The task is to pick, from 11 crystals that contain lanthanum, the one whose formation energy is -0.48 eV/atom within 0.10 eV/atom. We work through the candidates one by one, using MACE-MPA-0 in MACE.

From earlier calculations, we already know the volume per atom of each candidate. They are listed here.

```
candidate	volume per atom (Å³)
LaZnPO (P4/nmm)	18.16
LiLaZrHfO6 (I-4)	13.54
KLaZr2O6 (Fm-3m)	14.53
La2PdPtSi4 (Amm2)	19.92
La2ScBiO6 (Fm-3m)	15.43
La3AlN (Pm-3m)	25.90
La2CdSi (Amm2)	28.96
LaYH2O2 (P4/nmm)	14.01
LiLaHfTiO6 (F-43m)	12.72
La2Al4Cu3Ag3 (Amm2)	18.96
KLaRu2O6 (Imm2)	12.50
```

Earlier results for crystals that contain lanthanum show that those with a larger volume per atom mostly have a higher formation energy. We can use this to guide our choice. We start with LaZnPO. The calculation gives -1.97 eV/atom. The result is below the target. Following the rule of thumb, we move to a larger volume per atom and choose La3AlN (25.90 Å³), which gives -0.79 eV/atom. If the volume per atom and the result were linked by a straight line, the target would sit at about 27.93 Å³. We choose La2CdSi, whose volume per atom of 28.96 Å³ is closest, and get -0.47 eV/atom. We are now close enough to the target of -0.48 eV/atom, and this crystal is the one we wanted.